### Finding the pressure that gives TiNi2RuSi8 (Cmmm) the wanted lattice parameter c

The aim is to locate the pressure for which TiNi2RuSi8 (Cmmm) has a lattice parameter c of 3.6330 Å, accurate to 0.0040 Å, and UPET calculations at the PET-OMAD-S level serve this purpose. Calculations are available only at 0, 4, 8, 12 and 16 GPa, so the answer has to be drawn from these settings.

A calculation at 0 GPa provides the starting value of 3.7033 Å. The result so far was too high, and since pressure usually shortens the lattice parameters, the next run used 4 GPa, which gave 3.6729 Å. A straight line through the last two runs reaches the target at about 9.2 GPa, and the nearest available setting, 8 GPa, gives 3.6507 Å. A linear estimate based on the two latest runs gives roughly 11.2 GPa, and the calculation at the closest available setting, 12 GPa, returns 3.6328 Å. As this result falls within the tolerance around the target of 3.6330 Å, the search stopped at this point.